The task is to find the thickness of a film with (11-20) faces at which Al2SbAs (R3m) has an ionisation energy of 5.05 eV, to within 0.02 eV. The ionisation energy is calculated with PBE in CP2K. Calculations can only be carried out at the following settings: 4.2, 6.3, 8.5 and 10.6 Å.

We start at 6.3 Å. The result is 5.16 eV.

Too high so far. To learn which way the value moves, we make a second run at 4.2 Å, which gives 5.51 eV.

The value moved away from the target. We therefore turn around and calculate at 10.6 Å, which gives 5.06 eV.

That result is close enough to 5.05 eV, and the search stops after three runs.